Finding the biaxial strain in its plane that gives CdMoSeO6 (single layer) a chosen minimum direct gap

Calculations with WC in SIESTA 5.4.2 are used to find out at which biaxial strain in its plane the minimum direct gap of CdMoSeO6 (single layer) equals 3.059 eV, within 0.001 eV. Only the following settings are available for runs: -3, -1.5, 0, +1.5 and +3 %.

At 0 %, the starting point, the result is 3.020 eV. Too low, but a single point says nothing about the slope. We therefore run at +1.5 %, which gives 2.949 eV.

Drawing a straight line through the last two results, we expect the target near -0.8 %. We run at -1.5 %, the closest setting available, and obtain 3.055 eV. The change was in the right direction but too small. Going further, to -3 %, we find 3.062 eV. No setting meets the target of 3.059 eV. Its value lies between the results for the neighbouring settings -3 % and -1.5 %, but both miss the tolerance. The nearer one is -3 %, which gives 3.062 eV. Interpolating linearly between them, the target would be reached at about -2.4 %.